Search for Pb6TeSe2S3 (P4/mmm): at what shear strain between [100] and [001] is the mean nearest-neighbour distance equal to 3.0004 Å, within 0.0005 Å? Each run is a MACE-MPA-0 calculation in MACE 0.3.16. Runs are available only at 0, +1.5, +3 and +4.5 %.

Run 1 at 0 % gives 3.0502 Å. The first run sat at an extreme setting and came out too high. That leaves settings on one side only. +1.5 % is next. It gives 3.0016 Å. The value moved the right way, not far enough. Going on to +3 % gives 3.0003 Å. This is within the tolerance. The search ends.